Sifting through crystals that contain tantalum for a given Young's modulus

Among 16 crystals that contain tantalum, the aim is one with a Young's modulus of 294.9 GPa, give or take 10.0 GPa. The Young's modulus is calculated with PET-MAD-S 1.6 in UPET for one candidate after another. For every candidate, the formation energy is known from previous calculations:

| candidate | formation energy (eV/atom) |
|---|---|
| TaMo2N3 (P-3m1) | -0.706 |
| Ta3NbGe2Se2 (C2) | -0.444 |
| ZrTaSi2 (Pmmm) | -0.326 |
| Ta4Cu3 (P6/mmm) | 0.020 |
| TaW2Mo3 (P4/mmm) | -0.079 |
| TaRuGe (P4/nmm) | -0.344 |
| HfTa2Si6 (C222) | -0.463 |
| TaVRu2 (P4/mmm) | -0.330 |
| TaW2N3 (R32) | -0.558 |
| Hf2TaNbC4 (P4/mmm) | -0.924 |
| TaAs2 (I4/mmm) | -0.221 |
| Ta5MoC6 (P-3m1) | -0.596 |
| TiTa3C2 (C2/m) | -0.759 |
| Ta3NbC2 (P3m1) | -0.696 |
| Ti3TaSi4 (Pmmm) | -0.454 |
| TaMoN2 (Pnnm) | -0.838 |

Guided by earlier results for crystals that contain tantalum, the search relies on the finding that those with a higher formation energy mostly show a lower Young's modulus.

Starting with Ta3NbGe2Se2, the calculation gives 241.6 GPa.

Since the value is below the target, Ta5MoC6 follows, its formation energy of -0.596 eV/atom being lower. It returns 357.4 GPa.

Joining the last two results with a straight line points to a formation energy of roughly -0.514 eV/atom. That makes TaW2N3, with -0.558 eV/atom, the next choice. It returns 383.6 GPa.

The rule of thumb fails for TaW2N3, whose result moves away from the target. Something besides formation energy matters, so more candidates follow. Since the value is above the target, Ti3TaSi4 follows, its formation energy of -0.454 eV/atom being higher. It returns 164.2 GPa.

By a linear estimate from the last two results, the target lies near a formation energy of -0.516 eV/atom. The closest remaining candidate is HfTa2Si6, at -0.463 eV/atom, which yields 297.2 GPa.

At 297.2 GPa, HfTa2Si6 is close enough to 294.9 GPa. It took five runs.